For CaCN2 (R-3m), we searched for the pressure yielding a minimum direct gap of 4.222 eV within 0.020 eV, with each run calculated at the PBEsol level in CP2K. Runs can be carried out only at 0, 5, 10 and 20 GPa, with no intermediate settings.

A first calculation at 10 GPa gives a value of 4.106 eV. This is too low, and since a single run does not show which direction to take, a second run was made at 0 GPa, giving 4.277 eV. According to a linear estimate from the last two runs, the target is reached at about 3.2 GPa. At 5 GPa, the closest available setting, we find 4.236 eV. The value is within the tolerance, which ends the search.